# Finding the share of Zn replaced by Mg that gives Zn2CdO3 (Cm) a target density

Target: a density of 4.193 g/cm³ for Zn2CdO3 (Cm), to within 0.080 g/cm³, by varying the share of Zn replaced by Mg. Calculations were done with PBE in VASP 6.6.1. Calculations can only be run at the following settings: 0, 25, 50, 75 and 100 %.

We started at 75 %, which gives 4.646 g/cm³. The value lies above the target, so a second point at 100 % was calculated to fix the direction. It gives 4.239 g/cm³. This is close enough to 4.193 g/cm³, and the search ends after two runs.